## A search by refractive index among crystals that contain titanium

We search 13 crystals that contain titanium for a refractive index of 2.8, within 0.1. The calculations use PBE in VASP 6.6.1. One candidate is done at a time. We start from known values. Earlier calculations give the following band gap for the candidates:

```
candidate,band gap (eV)
TiSiN2O (Cm),2.0
Ca2TiSnO6 (Pmm2),2.6
KLaTi2O6 (Fm-3m),1.7
Mg2ZrTiO6 (Amm2),3.0
TiO2 (R32),3.5
TiO2 (rutile),1.8
Ti2N2O (Cmc2_1),2.1
TiSiO4 (Pmma),3.3
ZrTiO4 (Pnc2),3.1
TiCoSb (half-Heusler),1.0
BaTi2PbO6 (I4mm),2.1
SrMgTi2O6 (I4mm),2.5
SrTi2PbO6 (Fm-3m),1.9
```

Earlier data on crystals that contain titanium help here. Those with a larger band gap tend to have a lower refractive index. So the band gap points to the next candidate. The first candidate is SrMgTi2O6. Its refractive index comes out at 2.1. Too low. Next comes a crystal with a smaller band gap, TiO2 (rutile) (1.8 eV). Result: 2.8. The result is within the tolerance. The search ends with this crystal.